Calculations with PBEsol in the unnamed plane-wave code show at which biaxial strain in the (001) plane the mean nearest-neighbour distance of VSe (Cmcm) comes to 2.5593 Å, within 0.0007 Å. The available settings are 0, +1, +2 and +3 %. No others can be used.

We start at 0 %. The result is 2.5505 Å. The current result is too low. Because stretching a crystal usually moves its atoms apart, the search turned to +2 %, which gave 2.5597 Å. The result lies within the tolerance. No further runs are needed. Interpolation between the runs puts an exact value of 2.5593 Å near +1.91 %.